# Finding the biaxial strain in the (11-20) plane that gives HfTiN2 (P-6m2) a set mean nearest-neighbour distance

Find, with PBEsol in Quantum ESPRESSO, the biaxial strain in the (11-20) plane that gives HfTiN2 (P-6m2) a mean nearest-neighbour distance of 2.14 Å within 0.01 Å. The search is restricted to the settings -3, -2, -1 and 0 %.

At -3 %: 2.10 Å. Value too low. Since stretching a crystal usually moves its atoms apart, next: -1 %, giving 2.14 Å. This lies within the tolerance. Done after two runs.